Search over biaxial strain in the (11-20) plane for a set mean nearest-neighbour distance in TaSi2 (P6_222)

For TaSi2 (P6_222), the question is which biaxial strain in the (11-20) plane gives a mean nearest-neighbour distance of 2.568 Å, to within 0.002 Å. It is answered with PBE calculations in VASP 6.6.1. Runs can be performed only at -2.25, -1.5, -0.75 and 0 %.

A first run at 0 % yields 2.583 Å. −1.5 % is chosen next because the value is too high and stretching a crystal usually moves its atoms apart. It gives 2.551 Å. By a linear estimate the target lies at about −0.70 %. The nearest setting is −0.75 %, and it returns 2.567 Å. This is within the tolerance, so the search ends.

The table below gives every run, in chronological order.

| strain (%) | mean nearest-neighbour distance (Å) |
|---|---|
| 0 | 2.583 |
| −1.5 | 2.551 |
| −0.75 | 2.567 |